The question: which of 10 crystals of space group P3m1 has a maximum zone-centre phonon frequency without LO shift of 1331 cm⁻¹, within 20 cm⁻¹? The maximum zone-centre phonon frequency without LO shift is calculated with SevenNet-l3i5 in SevenNet 0.13.0, one candidate at a time. The mean nearest-neighbour distance of every candidate is known from earlier calculations. Here they are.

```
candidate	mean nearest-neighbour distance (Å)
HfNbW2N4	2.1418
TaGeSnC	2.2413
ZnGeN2	1.8945
La5AlO9	2.3154
ZnSiN2	1.7913
AlGa4InN6	1.9654
Si3CO8	1.5051
ZnSnN2	2.0712
B3AsPN	1.7785
Al5NiPt4	2.5163
```

Among crystals of space group P3m1, a larger mean nearest-neighbour distance mostly goes with a lower maximum zone-centre phonon frequency without LO shift. Earlier results show this. It guides which candidate to try next.

We start with ZnSiN2. The result is 1016 cm⁻¹.

Below the target, so we move to a smaller mean nearest-neighbour distance. Si3CO8 (1.5051 Å) yields 1335 cm⁻¹.

The target was 1331 cm⁻¹. This crystal meets it, so the search stops here.